For Ga (Cmce), a surface energy of 1.055 J/m² is targeted, with a tolerance of 0.006 J/m². The thickness of a film with (010) faces is varied, and each setting is calculated with PBEsol in VASP 6.6.1. The calculations are available only at the following settings: 7.6, 11.5, 15.3 and 19.1 Å.

At 19.1 Å, the result is 1.070 J/m². The first run was made at an extreme setting. Its result was too high. This left only the settings on one side as candidates. The next choice was 15.3 Å, which gave 1.054 J/m². This value is within the tolerance. The search ends after two runs.